At which number of layers does the band gap of MoSeS (P-3m1) come to 1.722 eV, within 0.050 eV? The question was answered with LDA calculations carried out in PySCF. Before these calculations, all structures were relaxed with PBE+D3(BJ). Runs are available at 1, 2, 3 and 4 layers and at no other settings, which means the setting in question can only be one of these.

Starting at 3 layers, the calculation gives 0.694 eV. Being too low, this value calls for a second run to settle the direction, made at 2 layers and giving 0.888 eV. The result moved toward the target without reaching it, so the search goes on to 1 layer, where the value is 1.691 eV. This lies within the tolerance, so the search ends here after three runs.

Taken together, the runs described above are summarized below in the order of their execution.

```
layers  band gap (eV)
3               0.694
2               0.888
1               1.691
```